Mn3ZnAl5Cu3 (P4mm): the strain along [100] under uniaxial stress that gives a transverse strain of −0.3 % within 0.1 % is sought. Each run uses PBEsol in VASP 6.6.1. Runs are possible only at -1.6, -0.8, +0.8 and +1.6 %.

Run 1: −0.8 %, result 0.3 %. As a crystal that is stretched in one direction usually shrinks across it, a value that is too high calls for a step toward +1.6 %. That run gives −0.6 %. Drawing a line through the last two results gives about +0.80 %. At +0.8 % the result is −0.3 %. That meets the target of −0.3 % within tolerance. Search closed after three runs.